The task is to pick, from 14 crystals of three elements, one with a formation energy of 0.1408 eV/atom, allowing 0.0300 eV/atom either way. The formation energy of each candidate is calculated with HSE06 in the unnamed code, one at a time. We do not need to calculate the mean atomic mass, because it is already known for all candidates, and the table lists it.

| candidate | structure | mean atomic mass (u) |
|---|---|---|
| MgScZn2 | Heusler | 50.01 |
| AlCuS2 | I-42d | 38.66 |
| Ga2GeTe | I-42d | 84.92 |
| MgZrO3 | R-3 | 32.71 |
| Al4GaN5 | R-3m | 24.77 |
| SrGa2Au3 | P6/mmm | 136.33 |
| PdPtSi2 | Pmn2_1 | 89.42 |
| Ti2VC3 | Immm | 30.45 |
| AlAuSe2 | I-42d | 95.47 |
| W6Si2Ge | P-62m | 136.87 |
| TaVB4 | Pmma | 45.86 |
| AlNi4Ge3 | Im-3m | 59.96 |
| Cd3PbSe4 | Pm-3m | 107.54 |
| SrZnSi | P6_3/mmc | 60.36 |

To choose among the candidates, we relied on a trend seen in earlier results for crystals of three elements: a higher mean atomic mass mostly goes with a higher formation energy.

First we calculate SrZnSi, which gives -0.4538 eV/atom. Since we are below the target, we look for a higher mean atomic mass. For PdPtSi2 it is 89.42 u, and the result is -0.7352 eV/atom. The result for PdPtSi2 does not fit the rule of thumb, since it lies further from the target than before. More than the mean atomic mass must play a part, so we keep searching. Since we are below the target, we look for a higher mean atomic mass. For W6Si2Ge it is 136.87 u, and the result is 0.1293 eV/atom. That matches the target of 0.1408 eV/atom, and so this crystal is the one sought. The search took three runs in total.